This section follows a search for the strain along [010] under uniaxial stress that brings the minimum direct gap of SrSn2PbO6 (Amm2) to 2.10 eV, with a tolerance of 0.02 eV, based on PBE runs in VASP. Runs are available at -1.5, 0, +1.5 and +3 % and at no other settings, which means the setting in question can only be one of these.

Starting at 0 %, the calculation gives 2.14 eV. As the result is too high and the direction of change is not yet known, the next run is placed at -1.5 %, which yields 2.15 eV. The last step went the wrong way, so the next run is placed on the other side, at +1.5 %, and gives 2.05 eV. Here the search stops short of success: the target 2.10 eV lies between the results for 0 % and +1.5 %, with no setting in between, and neither result is within the tolerance. The closer one is 0 %, at 2.14 eV, and linear interpolation suggests about +0.7 %.